## Adjusting biaxial strain in the (110) plane to reach a chosen density in RuSn2 (I4/mcm)

Aim of this series: the biaxial strain in the (110) plane giving RuSn2 (I4/mcm) a density of 9.50 g/cm³ within 0.03 g/cm³, found from runs with HSE06 in the unnamed code. The runs were limited to -2, -1, 0, +1 and +2 %. No other settings were possible.

The first run, at 0 %, gave 9.73 g/cm³. So far the result was too high. It is known that stretching a crystal usually lowers its density. On that basis +2 % was chosen next. It gave 9.48 g/cm³. That met the target within the tolerance. The search was closed after two runs.